## Finding a target minimum direct gap among crystals with the rutile structure

Among 9 crystals with the rutile structure, one is sought with a minimum direct gap of 6.74 eV, within 0.20 eV. Since each minimum direct gap must be calculated with PBEsol in the unnamed code, the candidates are taken one by one.

The following table gives the formation energy of the candidates, as obtained in earlier calculations.

```
candidate  formation energy (eV/atom)
SnO2                           −1.739
SiO2                           −2.784
ThO2                           −3.728
HfO2                           −3.508
CaF2                           −3.893
TiO2                           −3.114
MgF2                           −3.536
GeO2                           −1.746
MgH2                           −0.207
```

In earlier results for crystals with the rutile structure, the formation energy and the minimum direct gap mostly move in opposite directions: a higher formation energy goes with a smaller minimum direct gap. This is used to select the next candidate. The first candidate is ThO2, and its minimum direct gap comes out as 4.21 eV. Too low. We move to a lower formation energy and take CaF2, whose formation energy is −3.893 eV/atom. The result is 6.83 eV. With this value the target of 6.74 eV is met within the tolerance, and this crystal is taken as the one sought.